### ZrHfSi2O8 (I-4m2): finding the strain along [100] under uniaxial stress for a given mean nearest-neighbour distance

Task: determine the strain along [100] under uniaxial stress for which the mean nearest-neighbour distance of ZrHfSi2O8 (I-4m2) equals 1.705 Å to within 0.001 Å, using PBEsol calculations in VASP 6.6.1. Only -2.4, -1.6, -0.8 and 0 % may be used as settings for the runs.

Run 1 at 0 %: 1.713 Å.

So far the result is too high, and stretching a crystal usually moves its atoms apart. This points to −1.6 %, where we obtain 1.705 Å.

This falls within the tolerance, which ends the search.